Dependence of the lattice parameter c of MgCdTe2 (R3m) on share of Cd replaced by Zn

The share of Cd replaced by Zn required for the lattice parameter c of MgCdTe2 (R3m) to reach 7.820 Å, within a tolerance of 0.010 Å, is located by a series of PET-OMat-S runs in UPET 0.3.1. Only the settings 0, 33.3, 66.7 and 100 % were accessible to the calculations.

At 33.3 %, a value of 7.942 Å is obtained. Since the value is too high and its dependence on the setting is not yet known, a run at 66.7 % is added, giving 7.874 Å. A linear estimate from the last two runs places the target near 93 %, so the closest available setting, 100 %, is used next and yields 7.815 Å. With this value, the target of 7.820 Å is reached within the tolerance after three runs, and the search was stopped.